The band gap of SiP2O7 (P6_3/m) should come to 6.146 eV, within 0.010 eV. The question is which biaxial strain in the (0001) plane achieves this, and PBEsol calculations in GPAW settle it. Runs were possible at a fixed set of values, namely -1, 0, +1 and +2 %.

The first run, at 0 %, gives 6.081 eV. The value is too low. One run cannot tell us the direction, so we try +1 % next. The result is 5.999 eV. The last two runs define a straight line. It hits the target at roughly −0.8 %. At −1 %, the nearest setting, the value is 6.151 eV. At −1 %, the result is 6.151 eV. That meets the target of 6.146 eV. The search took three runs.